I look for a band gap of 2.07 eV, within 0.10 eV, among 14 crystals that contain hydrogen. The calculations are done with WC in FLEUR, one crystal at a time. The crystal structures had been relaxed beforehand with a different method, PBEsol. The following table gives the mean atomic mass of the candidates, which is known beforehand.

\begin{tabular}{lrr}
\hline
candidate & structure & mean atomic mass (u) \\
\hline
LiAlH4 & P-43m & 6 \\
NaLiH2 & P4/mmm & 8 \\
RbZnH3 & cubic perovskite & 31 \\
CsH & rock salt & 67 \\
LiH & rock salt & 4 \\
SbTe3H & R-3 & 101 \\
K2PdH4 & I4/mmm & 27 \\
AlH3 & R-3c & 8 \\
KH & rock salt & 20 \\
SrMgFeH6 & F-43m & 19 \\
RbH & rock salt & 43 \\
TiH2 & I4/mmm & 17 \\
NaH & rock salt & 12 \\
CrH2 & fluorite & 18 \\
\hline
\end{tabular}

Earlier results for crystals that contain hydrogen show that those with a higher mean atomic mass mostly have a smaller band gap. I use this to guide my choice.

Starting with RbH, I get 2.75 eV. Since the value lies above the target, I choose a crystal with a higher mean atomic mass. This is CsH (67 u), which gives 2.13 eV. This is close enough to the target of 2.07 eV, so I stop here with this crystal after two runs.